**Dependence of the lattice parameter c of SiGe (P3m1) on the pressure and choice of a working point**

For SiGe (P3m1), the pressure is to be found at which the lattice parameter c comes to 15.682 Å ± 0.020 Å. Each setting is calculated with PET-OMAD-S in UPET 0.3.1. Calculations are available only at the following settings: 0, 1.5, 3, 4.5 and 6 GPa.

We begin at 1.5 GPa, which yields 15.932 Å. The value so far is too high. Since pressure usually shortens the lattice parameters, the next run moves to 4.5 GPa, which gives 15.762 Å.

From the last two results a linear estimate of 5.9 GPa follows. The nearest available setting to this is 6 GPa, which gives 15.686 Å. With this the target of 15.682 Å is met within the tolerance, and the search is complete.